Goal: the biaxial strain in the (001) plane at which the strain normal to the plane of Mn6NiPtN2 (P4/mmm) reaches 1.2 %, within 0.1 %. Calculations use r2SCAN+rVV10 in the unnamed plane-wave code. The choice is limited to -2.4, -1.2, +1.2 and +2.4 %. Runs at other settings are not possible.

The first run is at -1.2 %. It gives 0.6 %.

A crystal that is stretched in a plane usually gets thinner across it. The value so far is too low. So -2.4 % is tried next. It gives 1.2 %. This is close enough. The search is complete after two runs.